Calculations with the unnamed plane-wave code, using r2SCAN, are employed to determine the strain along [0001] under uniaxial stress at which the mean nearest-neighbour distance of SrCaO2 (R-3m) equals 2.458 Å to within 0.001 Å. Calculations are, however, available only at -2.4, -1.2, 0, +1.2 and +2.4 %, so the answer must be drawn from these settings alone.

We begin at 0 %, which gives 2.466 Å.

It is known that stretching a crystal usually moves its atoms apart. As the result obtained so far is too high, the search moves accordingly to -2.4 %, where the value is 2.458 Å. The result lies within the tolerance, so no further runs are needed.